Among 9 point defects in crystals that contain bromine, we look for one whose maximum gap near the Fermi level comes to 3.3 eV within 0.1 eV, calculating the maximum gap near the Fermi level with PBEsol in Quantum ESPRESSO 7.5 for one candidate after another. The table below gives the distance to the site's neighbours of every candidate, taken from earlier calculations.

```
candidate  crystal structure                             defect  mean distance to neighbours (Å)
KBr                CsCl type         Cl-doped, cell of 32 atoms                            3.343
BaBrF                 P4/nmm                             25% Te                            3.533
Mg2VBr6                P-31m         Zn-doped, cell of 27 atoms                            2.616
SrBrF                 P4/nmm         Te-doped, cell of 24 atoms                            3.458
Cu4BrCl3                P3m1         Se-doped, cell of 32 atoms                            2.280
BaSrBrN                  R3m          C-doped, cell of 28 atoms                            2.776
RbBr               rock salt          O-doped, cell of 32 atoms                            3.163
LiBr               rock salt         Te-doped, cell of 32 atoms                            2.826
NbSe2Br2                   –  Ti-doped, sheet, cell of 30 atoms                            2.700
```

For point defects in crystals that contain bromine, earlier results suggest a simple guide: a larger distance to the site's neighbours usually comes with a larger maximum gap near the Fermi level. The choice of candidates follows this rule.

For the first candidate, Te-doped SrBrF, the maximum gap near the Fermi level is found to be 3.6 eV.

The value is above the target, and the next candidate is therefore Cl-doped KBr, whose distance to the site's neighbours of 3.343 Å is smaller. Its result is 4.0 eV.

The result for Cl-doped KBr departs from the target, against the rule of thumb, which makes clear that the distance to the site's neighbours is not all that counts. The search proceeds nonetheless. Since the result exceeds the target, we turn to a smaller distance to the site's neighbours and take O-doped RbBr, with 3.163 Å, which gives 3.3 eV.

That agrees with 3.3 eV within the tolerance, so this crystal is the one we were looking for.